Calculations with PET-OMAD-S in UPET 0.3.1 were used to find the biaxial strain in the (100) plane at which P2Se5 (Fdd2) attains a density of 3.74 g/cm³, within 0.01 g/cm³. Calculations can be performed only at the following settings: -2.4, -1.2, 0, +1.2 and +2.4 %.

The first run, at 0 %, gave 3.87 g/cm³. The result up to this point was too high. This, together with the fact that stretching a crystal usually lowers its density, led to +2.4 % being calculated next, and 3.75 g/cm³ was obtained. This result is within the tolerance, so the search was concluded.